The mean nearest-neighbour distance of In2Ni3Sb2 (C2/m) depends on the biaxial strain in the (001) plane, and the task is to find the setting at which it equals 2.5499 Å within 0.0020 Å. All calculations use PBEsol in VASP. Runs can be carried out only at -1.5, 0, +1.5 and +3 %, so the answer has to be found among these settings.

At 0 %, the first run gives a value of 2.5419 Å.

So far the value is too low. Since stretching a crystal usually moves its atoms apart, the next setting should lie on the side that corrects this, and +1.5 % was chosen. It gave 2.5504 Å. This result lies close enough to the target, so no further runs are needed.